# Which of the crystals that contain yttrium meets the band gap requirement

We calculate the band gap of 9 crystals that contain yttrium one by one with LDA in FLEUR until one lands within 0.200 eV of 5.065 eV. These calculations use structures previously relaxed with PBE.

Below, the table shows the mean atomic mass already available for all candidates.

| candidate | structure | mean atomic mass (u) |
|---|---|---|
| YAlO3 | R-3c | 32.8 |
| LuYO3 | P3m1 | 62.4 |
| LaYCo6Sn4 | P6/mmm | 88.0 |
| LaYO3 | P3m1 | 55.2 |
| YScInN3 | I4mm | 48.5 |
| LaYN2 | P-1 | 64.0 |
| LaYAl2O6 | P4/mmm | 37.8 |
| LaYAl2O6 | I-42m | 37.8 |
| YAu | CsCl type | 142.9 |

Among crystals that contain yttrium, those with a higher mean atomic mass mostly have a smaller band gap, according to earlier results. We use this to choose the next candidate.

1. First, LaYAl2O6 (P4/mmm) yields 3.053 eV.
2. To raise the value, we pick a crystal with a lower mean atomic mass, YAlO3 at 32.8 u. It gives 4.964 eV.

This crystal satisfies the target of 5.065 eV within the tolerance, and the search closes after two runs.